The goal was to identify which of 12 sheets that contain germanium has an ionisation energy of 5.054 eV to within 0.080 eV. For this purpose, the ionisation energy was calculated with PBEsol in GPAW, one candidate after another.

The candidates and their band gap, taken from earlier calculations, are summarised in the following table.

```
candidate   band gap (eV)
GeI2                  2.0
MnGeP2Se6             0.5
GeSnC2                1.7
Ge2Bi2Te5             0.9
CdGeBr6               1.6
GeSnPI                1.0
CdGeI4                1.9
Ge2Sb2S5              0.5
GeSiO3                4.3
GeBr2                 2.2
SiGe10P12C            1.2
MgGeBr5Cl             1.7
```

Among sheets that contain germanium, earlier results indicate that a larger band gap is mostly accompanied by a higher ionisation energy. This relation was used to select the next candidate. We began with GeSnPI, for which the calculation yields 5.139 eV. As the value lies above the target, the search continued with Ge2Bi2Te5, which has a smaller band gap of 0.9 eV and gives 5.021 eV. With agreement within the tolerance, this crystal is the one sought, found after two runs.